At which strain along [001] under uniaxial stress does the band gap of SiGe2SnO8 (Immm) reach 1.728 eV, within 0.005 eV? This is answered with PBE+D3 calculations in SIESTA 5.4.2. Structures: relaxed with PBEsol prior to these calculations. The available settings are limited to 0, +1.5, +3 and +4.5 %.

First run, at +3 %: 1.690 eV.

The result falls short of the target, but one point does not fix the direction. Second run at 0 %: 1.764 eV.

From a straight line through the two latest results, the target is expected near +1.5 %. At +1.5 %, the nearest setting available, the result is 1.726 eV.

The target is 1.728 eV, and this result is within tolerance. The search ends after three runs.